Here we search among 14 crystals of two elements for one with a band gap of 2.4 eV, within 0.3 eV. Each candidate is calculated in turn with r2SCANh in the unnamed plane-wave code. The crystal structures had been relaxed with PBEsol before these calculations. The mean atomic mass of each candidate is already known and is listed below.

| candidate | structure | mean atomic mass (u) |
|---|---|---|
| TiO2 | P3_221 | 26.62 |
| TiO2 | I4_1/amd | 26.62 |
| TiO2 | Pbcn | 26.62 |
| Ti3Ga | P6_3/mmc | 53.33 |
| TiO2 | P4_2/mnm | 26.62 |
| Na2O | Pn-3m | 20.66 |
| SiO2 | P3_221 | 20.03 |
| TiO2 | Fd-3m | 26.62 |
| GeO2 | P3_221 | 34.88 |
| SnO2 | P4_2/mnm | 50.24 |
| SiO2 | P4_2/mnm | 20.03 |
| ZrSe2 | P2_1/c | 83.06 |
| SnO2 | I-42d | 50.24 |
| TeO3 | R-3c | 43.90 |

Previous results for crystals of two elements point to a simple trend, in which those with a higher mean atomic mass mostly have a smaller band gap. The choice of candidates follows this trend. We start with GeO2, which gives 5.0 eV. That is too high, so next comes a crystal with a higher mean atomic mass: Ti3Ga, whose mean atomic mass is 53.33 u. It gives 0.0 eV. Going by a linear estimate through the last two results, the target lies at a mean atomic mass near 44.47 u. Among the remaining crystals, TeO3 is closest with 43.90 u, and it gives 2.6 eV. This is the crystal we were looking for, and the search ends here.